Using r2SCAN in the unnamed code, the mean nearest-neighbour distance is calculated for candidates from a set of 8 crystals that contain oxygen, one after another, until one reaches 2.6975 Å within 0.0300 Å. The table lists each candidate together with its mean atomic mass, which is already known.

| candidate | structure | mean atomic mass (u) |
|---|---|---|
| VO | P-62m | 33 |
| CoHO2 | Pnnm | 23 |
| La3GaO | Pm-3m | 100 |
| CsK3Tl4O4 | P1 | 94 |
| Zr3TiO8 | I4/mmm | 37 |
| Rh2O3 | R-3c | 51 |
| ZrHfO4 | R-3m | 56 |
| LiVFeO4 | Cmcm | 25 |

Earlier results for crystals that contain oxygen indicate that the mean atomic mass and the mean nearest-neighbour distance mostly rise together. Candidates with a higher mean atomic mass are therefore expected to have a larger mean nearest-neighbour distance. The first calculation is made for LiVFeO4 and yields 1.7877 Å. The value falls short of the target. The next choice is La3GaO, which has a higher mean atomic mass of 100 u, and the calculation gives 2.7118 Å. This is close enough to the target of 2.6975 Å, and the search among the crystals ends here.